The question is which biaxial strain in the (100) plane gives SiGeO4 (P2_1) a volume per atom of 14.0 Å³, allowing 0.1 Å³. It is settled by r2SCAN calculations in VASP 6.6.1. Of all possible settings, only -3, -2, -1 and 0 % are covered by calculations.

The search begins at -1 %, with a result of 14.2 Å³. The value so far is too high. Since stretching a crystal usually gives it more volume, the next setting is -2 %, on the side this points to. It gives 13.9 Å³.

With that, the result lies within the tolerance, and the search stops after two runs. For exactly 14.0 Å³, interpolating between runs gives a setting of about -1.67 %.